## Finding the pressure that gives KBrO3 (R3m) the minimum direct gap we want

We now use VASP 6.6.1 and PBEsol to find out at what pressure the minimum direct gap of KBrO3 (R3m) comes to 2.883 eV, allowing a tolerance of 0.030 eV. Each calculation has to use one of the settings listed here: 0, 1.5, 3 and 4.5 GPa.

The first run, at 1.5 GPa, gives 3.247 eV. We are above the target, and we cannot tell from one result which way to go. A run at 4.5 GPa gives 2.872 eV. This lies within the tolerance, so the search is finished after two runs.